Finding the biaxial strain in the (100) plane that gives AlAgS2 (I-42d) a chosen band gap

For AlAgS2 (I-42d), we searched for the biaxial strain in the (100) plane at which the band gap equals 2.012 eV to within 0.004 eV, using BEEF-vdW as implemented in VASP 6.6.1. Runs could be performed only at -2, -1, 0, +1 and +2 %.

We started at 0 %, which gives 2.049 eV. The result is too high, but with only one point the direction of change is unknown. A second run at -1 % gives 2.057 eV. The last step took the value further from the target. Going the other way, to +2 %, gives 1.975 eV. The linear estimate based on the last two runs is about +0.6 %. At +1 %, the nearest setting available, the result is 2.014 eV. This meets the target of 2.012 eV: the run at +1 % gives 2.014 eV. The search needed four runs.